At which strain along [100] under uniaxial stress does the transverse strain of AgMo (Cmmm) reach −1.12 %, within 0.10 %? I answer this with PBE calculations in CP2K. I can run calculations only at the following settings: -2.4, -1.2, +1.2 and +2.4 %.

At −2.4 %, the result is 1.22 %. My current result is too high, and a crystal that is stretched in one direction usually shrinks across it. I therefore chose −1.2 % and obtained 0.61 %. Fitting a straight line to the last two runs, I expect the target near +2.2 %. The run at +2.4 %, the nearest option, gives −1.19 %. It matches the target of −1.12 % within the tolerance. Search complete.